At which pressure does the lattice parameter a of Si5Ge3 (Cm) come to 14.3003 Å, within 0.0200 Å? This is determined with LDA in GPAW. Calculations are available for 0, 2, 4, 6 and 8 GPa only.

The search is started at 0 GPa, which gives 14.4036 Å. The result is too high, and pressure usually shortens the lattice parameters. The next setting is therefore 2 GPa, for which 14.3033 Å is obtained. At 2 GPa, a value of 14.3033 Å is found, which meets the target. The search required two runs.